### Tuning the volume per atom of Ti4CN3 (Cmmm) by biaxial strain in the (001) plane

To find the biaxial strain in the (001) plane that gives Ti4CN3 (Cmmm) a volume per atom of 9.80 Å³ (within 0.03 Å³), we ran a series of r2SCAN calculations in VASP 6.6.1. For this question, the choice is limited to -2, -1, 0, +1 and +2 %, since those are the only settings at which runs are possible.

The first run, at 0 %, gives 9.68 Å³.

At this point the result is too low. It is known that stretching a crystal usually gives it more volume. Following that, the next run uses +1 %, and the value there is 9.82 Å³.

This falls inside the tolerance, so no further runs are needed. In total the search took two runs.